Which biaxial strain in the (100) plane brings the density of K2SnO3 (Pnma) to 3.92 g/cm³, give or take 0.01 g/cm³? Runs with PBEsol in Quantum ESPRESSO 7.5 settle it. The available runs cover 0, +1.5, +3 and +4.5 % and nothing in between.

We start at +1.5 % and obtain 3.82 g/cm³.

The value so far is too low. Since stretching a crystal usually lowers its density, the next setting to try is 0 %, which gives 3.92 g/cm³. With the target reached within the tolerance, no further runs are needed. In total the search took two runs.